We search 9 lanthanum-doped crystals for a change in volume per atom of -1.6 %, within 0.3 %, calculating one candidate after another with PBE as implemented in VASP. Each candidate's distance to the site's neighbours has been calculated before, and the values are gathered here.

| candidate | crystal structure | defect | mean distance to neighbours (Å) |
|---|---|---|---|
| Ba5Si3 | P4/ncc | La-doped, cell of 32 atoms | 3.704 |
| ScIn3O6 | R3 | La-doped, cell of 30 atoms | 2.425 |
| SrCa2MgSi2 | P2_1/c | La-doped, cell of 24 atoms | 3.332 |
| LuY3O6 | R3 | La-doped, cell of 30 atoms | 2.446 |
| Ba2ZrTiO6 | P4mm | La-doped, cell of 40 atoms | 2.331 |
| HfO2 | P4_2/nmc | La-doped, +0.75% biaxial strain in the (001) plane, cell of 24 atoms | 2.405 |
| SrPt2 | cubic Laves | La-doped, cell of 24 atoms | 3.291 |
| BaTi2As2O | P4/mmm | La-doped, cell of 24 atoms | 3.811 |
| BaSrZn2Ge2 | P-6m2 | La-doped, cell of 24 atoms | 3.460 |

Earlier work on lanthanum-doped crystals suggests a helpful rule for them: where the distance to the site's neighbours is larger, the change in volume per atom is mostly smaller. This guides the choice.

Starting with La-doped SrPt2, the calculation gives 0.0 %.

That is too high, so we turn to a crystal with a larger distance to the site's neighbours: La-doped Ba5Si3, whose distance to the site's neighbours is 3.704 Å. It gives -1.5 %.

That settles it: this is the crystal the search set out to find.